### Control of the in-plane stress of VSeS (P-6m2) through the biaxial strain in the (0001) plane

We sought the biaxial strain in the (0001) plane at which the in-plane stress of VSeS (P-6m2) reaches 2.011 GPa, within 0.400 GPa. The in-plane stress was calculated with PBE+D3(BJ) in VASP 6.6.1. Only -2, -1, +1 and +2 % are available as settings for the runs.

At −2 %, the result is −4.094 GPa. It is known that more stretching needs more tensile stress. The result so far was too low, so the next setting was −1 %. This gave −2.006 GPa. The linear estimate is +0.9 %. The nearest setting we can use is +1 %. It gives 1.897 GPa. This is within the tolerance, and the search ends.